Calculations with PBE in CP2K 2026.2 are used to find the biaxial strain in the (11-20) plane at which the minimum direct gap of Li2TaNbO6 (R3) comes to 3.39 eV, allowing a deviation of 0.01 eV. Before these calculations, the structures were relaxed with a different method, PBEsol. Calculations can be performed only at the following settings: 0, +0.75, +1.5 and +2.25 %.

Starting at 0 %, one obtains 3.58 eV. The next run uses +0.75 % and gives 3.51 eV. It was chosen because the first run, at a setting at one end of the range, had given a value that was too high, which left only settings on one side. Drawing a straight line through the two most recent results, one expects the target at roughly +2.04 %. At +2.25 %, the nearest setting to this, the value is 3.39 eV. The target is reached at +2.25 %, with 3.39 eV. A total of three runs was needed.